Tuning the lattice parameter c of SnPbP2 (P3m1) by share of Sn replaced by Ge

Goal: the share of Sn replaced by Ge at which the lattice parameter c of SnPbP2 (P3m1) reaches 8.736 Å, within 0.009 Å. Calculations use r2SCAN+D3(BJ) in VASP 6.6.1. The available settings are 0, 33.3, 66.7 and 100 %. No others can be run.

First setting 0 %. The value comes out as 8.856 Å.

An extreme setting was used for the first run. The value it gave was too high. The search can only move one way from there. 66.7 % came next. It gave 8.736 Å.

The target was 8.736 Å. This result is within the tolerance. No further runs are needed.